Which of 8 sheets that contain zirconium has an electron affinity of 6.04 eV, within 0.03 eV? The electron affinity is calculated with PBEsol in CP2K, one candidate at a time.

Earlier calculations provide the mean nearest-neighbour distance of all candidates. They are listed here.

```
candidate    mean nearest-neighbour distance (Å)
ZrHfSnS6                                   2.545
ZrHfSe4                                    2.665
ZrHfSeS3                                   2.549
Zr2Hf2Se3S5                                2.564
ZrSnS4                                     2.568
ZrHf2Se3S3                                 2.577
ZrSe2                                      2.685
ZrHfSe2S2                                  2.577
```

Earlier data on sheets that contain zirconium show that the electron affinity is mostly smaller where the mean nearest-neighbour distance is larger. This holds for sheets that contain zirconium and directs the search.

For ZrHfSeS3, the first candidate, the electron affinity comes out as 5.45 eV. This is too low, so a crystal with a smaller mean nearest-neighbour distance is next: ZrHfSnS6, at 2.545 Å. It gives 6.04 eV. This crystal satisfies the target, and no further candidates are needed.